Among 16 films that contain gallium, one with an ionisation energy of 4.6 eV, within 0.1 eV, is sought. The ionisation energy is calculated for one candidate after another with LAK in VASP. Structures relaxed previously with r2SCAN were used for these calculations. Earlier calculations give the following values of the band gap for the candidates.

| candidate | crystal structure | film | band gap (eV) |
|---|---|---|---|
| AlGa2Sb2As(010) | Imm2 | 8.6 Å | 1.0 |
| Al3GaBiAs3(11-20) | R3m | 10.3 Å | 0.8 |
| Al2GaAs2P(11-20) | P3m1 | 7.9 Å | 1.7 |
| Al3GaInP5(11-20) | R3m | 7.8 Å | 2.0 |
| GaSb(10-10) | wurtzite | 11.2 Å | 0.7 |
| GaIn4As5(11-20) | R3m | 4.2 Å | 1.9 |
| GaInAs2(11-20) | P3m1 | 8.3 Å | 1.7 |
| Al2GaIn2P5(11-20) | R3m | 8.0 Å | 2.0 |
| GaBP2(11-20) | R3m | 7.1 Å | 1.2 |
| ScGaN2(11-20) | P3m1 | 6.7 Å | 2.3 |
| Al2GaSb3(010) | Imm2 | 19.6 Å | 1.0 |
| GaP(110) | zinc blende | 5.8 Å | 0.9 |
| CaGaGeH(11-20) | P3m1 | 6.2 Å | 0.5 |
| GaAlN2(11-20) | R3m | 9.4 Å | 2.6 |
| Ga2SeS(100) | Pmn2_1 | 9.3 Å | 1.5 |
| Al2Ga3InSb6(010) | Cm | 13.1 Å | 0.9 |

Among films that contain gallium, a higher ionisation energy is mostly seen where the band gap is larger, according to earlier results. This guides the selection.

The first candidate is Al2Ga3InSb6(010), for which an ionisation energy of 4.8 eV is obtained.

The value lies above the target. The next candidate, GaSb(10-10), has a smaller band gap (0.7 eV) and yields 4.6 eV.

The crystal sought is thus found after two runs.